Sought here is the strain along [001] under uniaxial stress at which TaNi3 (Pmmn) attains a volume per atom of 11.735 Å³, within 0.008 Å³, as calculated with PBEsol in VASP. For this search, the permitted settings are -3.6, -2.4, -1.2 and 0 % and no others.

A first run at -2.4 % results in 11.781 Å³. It is known that stretching a crystal usually gives it more volume. As the current value is too high, the next setting is -3.6 %, and it gives 11.733 Å³. The target of 11.735 Å³ is met within the tolerance, and no further runs are needed. An interpolation between the runs places exactly 11.735 Å³ at about -3.55 %.